## What strain along [100] under uniaxial stress gives Fe3CoSe2S2 (Pm) the wanted density

I want the strain along [100] under uniaxial stress at which Fe3CoSe2S2 (Pm) has a density of 7.001 g/cm³, to within 0.005 g/cm³. The runs are PET-OMat-S calculations in UPET. The settings available to me are -3, -2, -1 and 0 %, and no others.

At -2 % the first run gives 6.973 g/cm³. Stretching a crystal usually lowers its density. With the current value too low, that points me to -3 %, and the run there gives 7.002 g/cm³. Close enough to 7.001 g/cm³. I stop the search after two runs. For exactly 7.001 g/cm³, interpolation between the runs gives a setting of about -2.97 %.